We sought the biaxial strain in its plane at which the band gap of NbReS4 (single layer) reaches 1.16 eV, within 0.05 eV, using PBEsol calculations in GPAW 26.7.0. Runs are available at 0, +1.2, +2.4 and +4.8 % and at no other settings.

We began at 0 %, which yields 1.41 eV.
Since the first run was made at an extreme setting and the value obtained was too high, the remaining settings all lie on one side. Of these, +2.4 % is the next, and it gives 0.91 eV.
A linear estimate based on the last two points places the target near +1.2 %. We therefore ran at +1.2 %, the closest setting available, and obtained 1.16 eV.
This meets the target within the tolerance, and the search is therefore complete.